# Finding a crystal with the wanted longitudinal speed of sound among crystals that contain zinc

The question was which of 11 crystals that contain zinc had a longitudinal speed of sound of 6.37 km/s, within 0.10 km/s. I calculated the longitudinal speed of sound for one candidate at a time with PBEsol in the unnamed plane-wave code.

Each candidate's mean atomic mass was known in advance and is given here.

| candidate | mean atomic mass (u) |
|---|---|
| ZnNiSn2 (P-3m1) | 90.4 |
| BaZnPdSb2 (P4/nmm) | 110.5 |
| CaMg2ZnCd2S6 (Cm) | 47.6 |
| La2Zn (I4/mcm) | 114.4 |
| Sr2ZnBiP (P2_1/m) | 96.1 |
| Zn2GaNO2 (Cmc2_1) | 41.1 |
| Li2ZnAl (F-43m) | 26.6 |
| ZnCd5Te4Se2 (P3m1) | 108.0 |
| ZnO (rock salt) | 40.7 |
| SrZnSn2O6 (R3) | 48.6 |
| Zn3Al3SbAs2Se3 (Cm) | 65.5 |

Earlier results for crystals that contain zinc showed that those with a higher mean atomic mass mostly had a lower longitudinal speed of sound, so I used that to guide the choice.

The first candidate was La2Zn, and its longitudinal speed of sound came out as 3.18 km/s.

The result fell short, so the next pick was ZnO, which has a lower mean atomic mass (40.7 u). That gave 6.33 km/s.

That was within the tolerance of the target, so this crystal was the one I was looking for.